Target: a shortest interatomic distance of 2.329 Å for CaF2 (fluorite), within 0.007 Å, set by pressure. Runs use PBE in the unnamed code. The accessible settings are limited to -2, -1, 0, 1.8, 4.2, 9, 18, 30, 45 and 60 GPa.

A first run at 60 GPa yields 2.122 Å. The current value is too low. It is known that pressure usually brings the atoms closer together, so the search moves to 18 GPa and obtains 2.261 Å. The last two runs, joined by a straight line, reach the target at about -2.5 GPa. The run at -2 GPa, the nearest setting, yields 2.408 Å.

A linear estimate from the last two runs puts the target near 8.7 GPa. The closest setting available is 9 GPa, which gives 2.313 Å. The results at -2 GPa and 9 GPa bracket the target. A run at 1.8 GPa, between them, gives 2.369 Å. With the target between the results at 1.8 GPa and 9 GPa, the next run at 4.2 GPa gives 2.348 Å. Between the neighbouring settings 4.2 GPa and 9 GPa, the results pass the target 2.329 Å without either coming within the tolerance. Setting 9 GPa comes closest, with 2.313 Å. By linear interpolation the target would be reached at about 6.8 GPa.